For KI (rock salt), we look for the thickness of a film with (001) faces that gives a band gap of 4.687 eV, accepting a deviation of 0.004 eV. The runs are done with VASP at the SCAN level. The calculations used structures that had first been relaxed with PBEsol. No settings other than 7, 10.5, 14 and 17.5 Å can be used for a run.

We begin with 7 Å, which yields 4.774 eV.

The first run used a setting at one end of the available range, and its result came out too high. Only settings on one side are left to try, so the next run uses 10.5 Å. It gives 4.710 eV.

The direction was right, but the step was too short. The next run is at 14 Å, further on. It gives 4.699 eV.

The last step went the right way but not far enough. We go further, to 17.5 Å, and obtain 4.686 eV.

The target is reached within the tolerance after four runs, and the search is complete.